Here the task is to find which strain along [110] under uniaxial stress gives NaF (rock salt) a minimum direct gap of 6.057 eV, within 0.005 eV, and PBE calculations in FLEUR MaX-R8.1 do the work. Keep in mind, though, that runs are possible at -2, -1, 0, +1 and +2 % and nowhere in between.

The first run is at 0 %, and it comes out at 6.100 eV. Too high, but one run alone doesn't show the direction, so we try −2 % next and get 6.113 eV. Since the value moved away from the target, we go to the other side, at +1 %, and the result is 6.056 eV. That result is within the tolerance, and the search ends.